This entry searches 13 crystals that contain aluminium for an effective hole mass of 0.594 mₑ within 0.010 mₑ, calculating one candidate at a time by r2SCAN+D3(BJ) in GPAW.

For each candidate, the table gives its minimum direct gap from earlier calculations.

```json
[
  {"candidate": "AlSe", "structure": "P-6m2", "minimum direct gap (eV)": 2.71},
  {"candidate": "Al2TeSe", "structure": "R3m", "minimum direct gap (eV)": 1.85},
  {"candidate": "AlSe", "structure": "C2/m", "minimum direct gap (eV)": 2.53},
  {"candidate": "AlGa2Sb3", "structure": "I-4m2", "minimum direct gap (eV)": 0.89},
  {"candidate": "Al3Sb2As", "structure": "P3m1", "minimum direct gap (eV)": 0.93},
  {"candidate": "Al8Te4Se3S", "structure": "P3m1", "minimum direct gap (eV)": 1.65},
  {"candidate": "Al6Se5S", "structure": "Cm", "minimum direct gap (eV)": 1.69},
  {"candidate": "Al4SbAs3", "structure": "I-42m", "minimum direct gap (eV)": 1.51},
  {"candidate": "AlCl3", "structure": "C2/m", "minimum direct gap (eV)": 5.86},
  {"candidate": "Al3BAs2P2", "structure": "P3m1", "minimum direct gap (eV)": 0.98},
  {"candidate": "Al3GaAs2P2", "structure": "P3m1", "minimum direct gap (eV)": 1.90},
  {"candidate": "Al2SeS", "structure": "P-6m2", "minimum direct gap (eV)": 2.72},
  {"candidate": "Al8Te3Se3S2", "structure": "Pm", "minimum direct gap (eV)": 1.29}
]
```

I choose candidates with the help of earlier results for crystals that contain aluminium: in these, the minimum direct gap and the effective hole mass mostly rise together, so a larger minimum direct gap points to a larger effective hole mass. The first candidate is AlGa2Sb3, and its effective hole mass comes out as 0.146 mₑ. Since the result lies below the target, I choose a candidate with a larger minimum direct gap. It is AlSe (P-6m2) (2.71 eV), and the result is 0.499 mₑ. On a straight line through the last two results the target lies at a minimum direct gap of about 3.20 eV, so I go to Al2SeS, which comes nearest among the rest at 2.72 eV. It yields 0.595 mₑ. This is the crystal I was looking for.